This part of the data set asks which of 14 crystals that contain arsenic has an effective electron mass of 0.07 mₑ, within 0.01 mₑ. The effective electron mass is calculated for one candidate at a time with TASK in VASP 6.6.1. Before these calculations, all structures were relaxed with a different method, r2SCAN. For each candidate, the band gap is already known from previous calculations. These values are listed below.

```
candidate	structure	band gap (eV)
CuSiAsS	R3m	0.74
Al3BAsP3	Pmm2	1.47
Ga7As3P4	R3m	1.85
GaIn2SbAs2	I-4m2	0.33
K3AsS4	I-42m	3.26
Ag3AsS4	I-42m	1.26
Al2GaSbAs2	P3m1	0.76
Cd2SiGeAs2P2	C2	1.61
B4AsP3	R3m	1.34
BSi2As	I-42d	0.45
ZnSiSbAs	I2_12_12_1	1.19
Al5As2PN2	R3m	0.39
In6AsN5	P31m	0.34
AlGaSbAs	P3m1	0.44
```

Within crystals that contain arsenic, previous results show a link between the two properties: a larger band gap mostly means a larger effective electron mass. The next candidate is chosen with this in mind.

1. The search starts with GaIn2SbAs2, whose effective electron mass turns out to be 0.03 mₑ.
2. To bring the result up, the search picks a crystal with a larger band gap: Al5As2PN2 (0.39 eV). It gives 0.23 mₑ.
3. To bring the result down, the search picks a crystal with a smaller band gap: In6AsN5 (0.34 eV). It gives 0.04 mₑ.

The closest result in this search was 0.04 mₑ, for In6AsN5. According to the results and the rule used to choose candidates, the wanted crystal would need a band gap between 0.34 eV and 0.39 eV. Among the candidates not yet tried, none lies in that range, so the search closes without a match.